We sought the share of Ni replaced by Pd at which the lattice parameter a of Cs2Ni3Se4 (Fmmm) reaches 6.6514 Å, within 0.0100 Å, using SevenNet-0 calculations in SevenNet 0.13.0. Runs are available at 0, 33.3, 66.7 and 100 % and at no other settings.

At 100 %, the calculated value is 6.6714 Å. Since the first run was made at an extreme setting and the value obtained was too high, the remaining settings all lie on one side. Of these, 33.3 % is the next, and it gives 6.4348 Å. The results at 33.3 % and 100 % enclose the target. A run at the intermediate setting 66.7 % gives 6.6475 Å. This meets the target within the tolerance, and the search is therefore complete.